Search over biaxial strain in the (10-10) plane for a target band gap of BN (wurtzite)

The aim was to find the biaxial strain in the (10-10) plane at which the band gap of BN (wurtzite) reached 5.262 eV, within 0.007 eV. Each run was a PBE calculation in SIESTA. The settings open to the runs were limited to -3, -2, -1 and 0 %.

The starting point was -3 %, where the value came out as 5.212 eV. Starting from an extreme setting gave a value that was too low. With every remaining setting on one side, -1 % was tried next, and the result was 5.304 eV.

A straight line through the last two runs reached the target at about -1.9 %. The nearest available setting was -2 %, which gave 5.261 eV. The result matched the target of 5.262 eV within the tolerance, and no further runs were made.